At which pressure does the volume per atom of AlIn2SbAs2 (P3m1) reach 27.34 Å³, within 0.10 Å³? Runs with PBEsol in GPAW answer this. Only the settings 0, 2, 4 and 6 GPa are available for calculation, and no values in between can be run.

The search begins at 0 GPa, with a result of 28.24 Å³. It is known that pressure lowers the volume per atom. Because the current value is too high, the next run used 2 GPa and obtained 27.30 Å³. This is within the tolerance. The search is complete after two runs. An exact 27.34 Å³ would lie at roughly 1.91 GPa, interpolating between the runs.